We seek, among 12 crystals that contain tin, a crystal whose mean nearest-neighbour distance is 2.51 Å, to within 0.03 Å. Candidates are calculated one after another with MACE-MPA-0 in MACE 0.3.16. The following table gives the known mean atomic mass of each candidate.

| candidate | mean atomic mass (u) |
|---|---|
| ScNbSn2O6 (P4/mmm) | 47 |
| GaAu2Sn2Sb (P-4m2) | 137 |
| TiSi2SnC2 (Imm2) | 41 |
| Sn2SeO3 (R-3m) | 61 |
| Hf3Sn3N8 (R-3m) | 72 |
| K3Ba2NaSn2O8 (P1) | 49 |
| Si4Ge4SnPb3 (Cm) | 95 |
| ZnSn2PbO6 (R3) | 61 |
| NdCuSn (P6_3mc) | 109 |
| ZrTiSnPbO6 (R3m) | 56 |
| Ge2Sn3C3 (R3m) | 67 |
| ZnCu2SnO4 (P-3m1) | 47 |

Earlier results for crystals that contain tin show that those with a higher mean atomic mass mostly have a larger mean nearest-neighbour distance. This trend guides the choice of the next candidate.

The search starts with Sn2SeO3. The result is 2.24 Å. The value lies below the target. A higher mean atomic mass is called for, and Si4Ge4SnPb3, at 95 u, gives 2.50 Å. With this result the target is met within the tolerance. This crystal is the answer, and the search took two runs.